## The biaxial strain in the (110) plane at which ZrHfPb2O6 (I4mm) reaches a given strain normal to the plane

For ZrHfPb2O6 (I4mm), the strain normal to the plane should be 0.73 %, within 0.10 %. Which biaxial strain in the (110) plane gives this? PBEsol calculations in VASP are used to find out. We can run the calculation at -2, -1, +1 and +2 % only.

Start at +1 %. The result is −0.65 %.

So far the value is too low. Since a crystal that is stretched in a plane usually gets thinner across it, we move to −2 %. The result is 1.31 %.

A linear estimate from the last two runs gives about −1.1 %. The closest setting we can use is −1 %. The result is 0.66 %.

That is close enough. The search took three runs.